**Picking one of the crystals of space group Cm by its effective electron mass**

Out of 15 crystals of space group Cm, we wanted the one whose effective electron mass is 0.68 mₑ, give or take 0.03 mₑ. Each candidate was calculated in turn with mBJ, using VASP 6.6.1. For the crystal structures, a relaxation with another method, PBEsol, was done first. Previous calculations provide the band gap of all candidates, as follows:

```
candidate     band gap (eV)
ScGa3O6                4.95
Al7GaN8                4.96
Sc2SiGeO7              5.88
MgGeO3                 1.57
Al2SbAs                1.27
MgZn2Cd3O6             2.18
GePbN2O                1.68
Mg2GeSnO6              1.70
GaIn3Sb3As             0.38
Mg2Zn3O5               3.36
BaZr2PbO6              4.36
Mg2CdHgTe4             1.78
Al3InN4                3.20
ScInO3                 4.55
Al4Ga2Sb3As3           1.06
```

Among crystals of space group Cm, a larger band gap has mostly gone with a larger effective electron mass in earlier results. I used that to guide the choice.

I started with Al4Ga2Sb3As3, which gives 0.15 mₑ.

The value is too low. Going to a larger band gap leads to MgZn2Cd3O6 at 2.18 eV, which gives 0.33 mₑ.

From a linear estimate based on the last two results, a band gap of about 4.36 eV is needed. Among the remaining crystals BaZr2PbO6, at 4.36 eV, is nearest to that. It gives 0.81 mₑ.

A straight line through the last two results puts the target at a band gap of about 3.77 eV. Of the crystals left, Mg2Zn3O5 comes nearest (3.36 eV), and it gives 0.39 mₑ.

So the search ends here with no hit. It is worth seeing how that conclusion is reached. The results and the guiding rule together say the wanted crystal should have a band gap between 3.36 eV and 4.36 eV, and when I checked the candidates we had not run yet, none of them fell between those values. The closest result was BaZr2PbO6's, at 0.81 mₑ.